### Finding the share of Sn replaced by Ge that gives Sn3N4 (P6_3/m) the wanted lattice parameter a

Task: find the share of Sn replaced by Ge at which the lattice parameter a of Sn3N4 (P6_3/m) reaches 8.6353 Å, within 0.0400 Å. Each trial is a PET-OMAD-S calculation in UPET 0.3.1. You may choose from 0, 16.7, 66.7, 83.3 and 100 %, and no other settings are possible.

At 83.3 %, the first run gives 8.1411 Å. This is too low, and a single run does not show which way to go, so a second run is made at 16.7 %. It gives 8.6408 Å. Since this is within the tolerance, no further runs are needed. In total the search took two runs. Between the runs, an interpolation puts the exact value of 8.6353 Å at about 17.4 %.